Which biaxial strain in the (001) plane gives Cu2O (Pn-3m) a strain normal to the plane of 3.104 %, within 0.300 %? Runs with PET-OMat-S in UPET settle it. Calculations can be done at -1.5, -0.75, +0.75 and +1.5 % and at no other setting.

The first run, at −0.75 %, gives 1.709 %. The value so far is too low. Since a crystal that is stretched in a plane usually gets thinner across it, the next setting is −1.5 %. It gives 3.172 %. This meets the target of 3.104 % within the tolerance, and the search ends after two runs.